At which pressure does the lattice parameter a of Al2SbAs (P4/mmm) come to 3.8180 Å, within 0.0030 Å? We answer this with PET-OMAD-S runs in UPET 0.3.1. The setup allows runs at 0, 1, 2 and 4 GPa and at no other settings.

We start at 0 GPa and get 3.8848 Å. We know that pressure usually shortens the lattice parameters. With the value too high, the next setting is 1 GPa, and it returns 3.8638 Å.

A straight line through the last two runs reaches the target at about 3.2 GPa. The nearest available setting is 4 GPa, and it gives 3.8199 Å. The result falls within the tolerance, and the search ends.